**Searching crystals that contain samarium for a target volume per atom**

Here the question is which of 9 crystals that contain samarium gives a volume per atom of 14.99 Å³. A deviation of 0.50 Å³ is allowed. The volume per atom is calculated candidate by candidate, using PET-OMat-S in UPET.

The mean atomic mass is already available for all candidates. The table gives it.

| candidate | structure | mean atomic mass (u) |
|---|---|---|
| SmScIr4 | F-43m | 160.70 |
| SmO | rock salt | 83.18 |
| SmClO | P4/nmm | 67.27 |
| SmCoAsF | P4/nmm | 75.80 |
| SmTe | NiAs type | 138.98 |
| SmNi2Si3 | P6/mmm | 58.67 |
| SmCd | CsCl type | 131.38 |
| SmS | rock salt | 91.21 |
| SmInRh2Bi | I4mm | 136.00 |

Among crystals that contain samarium, a higher mean atomic mass mostly goes with a larger volume per atom. Earlier results show this. We use it to pick the next candidate. The search begins with SmCoAsF. The volume per atom is 15.68 Å³. The value is too high. The next crystal, SmClO, has a lower mean atomic mass: 67.27 u. It gives 18.17 Å³. This step went the wrong way. SmClO was chosen for its mean atomic mass, but the result moved away. The mean atomic mass alone does not decide. The search continues. Since the value exceeds the target, we pick SmNi2Si3, with a lower mean atomic mass of 58.67 u. Its result is 14.51 Å³. This crystal meets the target of 14.99 Å³. The search is complete.